# Searching crystals that contain gallium for a given minimum direct gap

Task: among 12 crystals that contain gallium, identify one whose minimum direct gap is 0.82 eV to within 0.20 eV. The minimum direct gap is obtained with GLLB-SC calculations in GPAW, one crystal at a time. Structural relaxation had been carried out beforehand with PBEsol. Each candidate's mean atomic mass is already available and is listed here.

```
candidate          mean atomic mass (u)
Y2Ga3InN6 (P31m)                   48.8
NaGaO2 (Pna2_1)                    31.2
Ga2SnO4 (Ama2)                     46.0
AlGaIn2N4 (Cm)                     47.8
TaGaO4 (I4_1/amd)                  52.4
AlGaB2N4 (Cm)                      21.8
AlGa3Sb4 (P3m1)                    90.4
AlGa2InO6 (P-3m1)                  37.7
GaP (zinc blende)                  50.3
AlGa2As3 (I-4m2)                   65.2
Ga3AlAs4 (Amm2)                    67.0
Al2GaP3 (Imm2)                     36.1
```

Earlier results for crystals that contain gallium show that those with a higher mean atomic mass mostly have a smaller minimum direct gap. This guides the choice.

First, AlGa3Sb4: 0.40 eV. Since the value falls short of the target, we choose a lower mean atomic mass: AlGa2As3 (65.2 u), which gives 1.61 eV. The result is too high, so a crystal with a higher mean atomic mass comes next: Ga3AlAs4, with a mean atomic mass of 67.0 u. It gives 1.23 eV. Conclusion: the search, which took three runs, did not turn up a suitable crystal. By the guiding rule and the values obtained, the mean atomic mass ought to lie between 67.0 u and 90.4 u. No untried candidate is in that range. The result nearest to it came from Ga3AlAs4, at 1.23 eV.